This part records a search among 10 crystals of space group R-3c for a density of 2.96 g/cm³, within 0.10 g/cm³. Each candidate was calculated on its own with SevenNet-l3i5 in SevenNet.

Each candidate is listed below with its mean atomic mass, known in advance.

| candidate | mean atomic mass (u) |
|---|---|
| TiBO3 | 21 |
| NiF3 | 29 |
| GaF3 | 32 |
| Cu2F3 | 37 |
| Sr4PtO6 | 58 |
| ScAlO3 | 24 |
| MgCO3 | 17 |
| KBiO3 | 59 |
| ScBO3 | 21 |
| ZnCO3 | 25 |

I chose candidates using a trend from earlier results for crystals of space group R-3c. Within this group, a higher mean atomic mass is mostly accompanied by a higher density. I calculated Sr4PtO6 first. The result was 6.32 g/cm³. To bring the value down, I turned to a crystal with a lower mean atomic mass. That was MgCO3, at 17 u, which gave 2.91 g/cm³. Since this result is within the tolerance, I stopped here. This is the crystal the search was for.